Target: a density of 14.14 g/cm³, within 0.05 g/cm³, for Hf (hcp). Setting varied: pressure. Method: LDA in the unnamed code. The accessible settings are limited to -2, -1, 0, 0.9, 2.1, 4.5, 9, 15 and 22.5 GPa.

A first calculation at 0 GPa returns 14.24 g/cm³. The current value is too high, and pressure raises the density. This points to -2 GPa as the next setting. It gives 13.99 g/cm³. A straight line through the two latest results meets the target near -0.80 GPa, so the next run uses -1 GPa and gives 14.12 g/cm³. This is within the tolerance, so the search ends.